The task is to find the biaxial strain in the (100) plane at which AlGa3O6 (Cm) has a minimum direct gap of 4.897 eV, to within 0.004 eV. The minimum direct gap is calculated with PBE0@PBE in GPAW 26.7.0. The structures used here come from an earlier relaxation with PBE. We are restricted to runs at -0.5, 0, +0.5 and +1 %.

The search begins with a run at 0 %, which gives 4.926 eV. Since the result is too high and one point alone does not give a direction, a second run follows at +0.5 %. The result is 4.897 eV. This meets the target of 4.897 eV within the tolerance, and the search ends.